The target is a volume per atom of 21.71 Å³, within 0.70 Å³, and the candidates are 12 crystals that contain gallium. Calculations with rVV10 in VASP are run for one candidate after another.

The candidates are listed below together with their mean atomic mass, which does not need to be calculated.

```
candidate   structure  mean atomic mass (u)
Sc2GaInO6          R3                    37
GaBAs2          P-6m2                    58
ScGaGe2Te5       P3m1                   100
YGaIn2O6        P-6m2                    48
GaSe         P6_3/mmc                    74
AlGaIn2O6       P-6m2                    42
KGaO2            R-3m                    35
LuGaIn2O6       P-6m2                    57
GaB2As3          Imm2                    53
GaInSbN           R3m                    80
GaNiS2Br2        Pmm2                    59
Ga2TeSe            Pm                    87
```

The choice of candidates is guided by earlier results for crystals that contain gallium: there, a higher mean atomic mass mostly comes with a larger volume per atom. The first candidate is Sc2GaInO6, with a calculated volume per atom of 11.94 Å³. The last result falls short of the target, so GaSe is calculated next, with a higher mean atomic mass of 74 u. It gives 25.84 Å³. From the last two points, a straight line predicts a mean atomic mass of roughly 63 u. The nearest remaining crystal is GaNiS2Br2, with 59 u. It yields 22.10 Å³. This value matches 21.71 Å³ within the tolerance, so this crystal is the one that was looked for.